**Which of the crystals with the zinc-blende structure has the band gap we want**

Calculations with TASK in VASP 6.6.1, made one candidate at a time, are used to find which of 13 crystals with the zinc-blende structure reaches a band gap of 1.1 eV, within 0.2 eV. The crystal structures had already been relaxed with r2SCAN before these calculations were made.

For every candidate, the mean atomic mass is known in advance:

<table>
<tr><th>candidate</th><th>mean atomic mass (u)</th></tr>
<tr><td>InSb</td><td>118.3</td></tr>
<tr><td>GaN</td><td>41.9</td></tr>
<tr><td>CdS</td><td>72.2</td></tr>
<tr><td>CdTe</td><td>120.0</td></tr>
<tr><td>MgSe</td><td>51.6</td></tr>
<tr><td>GaAs</td><td>72.3</td></tr>
<tr><td>AlSb</td><td>74.4</td></tr>
<tr><td>GaSb</td><td>95.7</td></tr>
<tr><td>AlAs</td><td>51.0</td></tr>
<tr><td>GaP</td><td>50.3</td></tr>
<tr><td>MgTe</td><td>76.0</td></tr>
<tr><td>MgO</td><td>20.2</td></tr>
<tr><td>InBi</td><td>161.9</td></tr>
</table>

Among crystals with the zinc-blende structure, a higher mean atomic mass has usually gone together with a smaller band gap. That pattern steers the search. Beginning with MgSe, we obtain a band gap of 5.0 eV. That is too high, so the next candidate should have a higher mean atomic mass: CdTe, with 120.0 u. It gives 1.9 eV. Too high, so we turn to a higher mean atomic mass, choosing InBi (161.9 u), which gives 0.0 eV. The search ends here without a match. Judging by the results so far and the rule that steered the search, the crystal we are after should have a mean atomic mass between 120.0 u and 161.9 u, yet none of the candidates still untried falls in that window. The nearest result came from CdTe, at 1.9 eV.